The search determines the share of Bi replaced by Sb at which the volume per atom of InBi2 (P6/mmm) reaches 27.622 Å³ to within 0.200 Å³, using r2SCAN+rVV10 calculations in VASP. The computed data cover only the settings 0, 25, 50, 75 and 100 %.

A first calculation at 0 % yields 30.716 Å³. With the first run at the end of the range already too high, the remaining candidates lie on one side. Of these, 25 % comes next and gives 29.972 Å³.

The last step went the right way but not far enough, so 50 % is next, giving 29.156 Å³. A linear estimate places the target at about 97 %. The run at the nearest setting, 100 %, yields 27.520 Å³. This is within the tolerance of the target, and the search ends.

The following table lists all runs in chronological order.

| share replaced (%) | volume per atom (Å³) |
|---|---|
| 0 | 30.716 |
| 25 | 29.972 |
| 50 | 29.156 |
| 100 | 27.520 |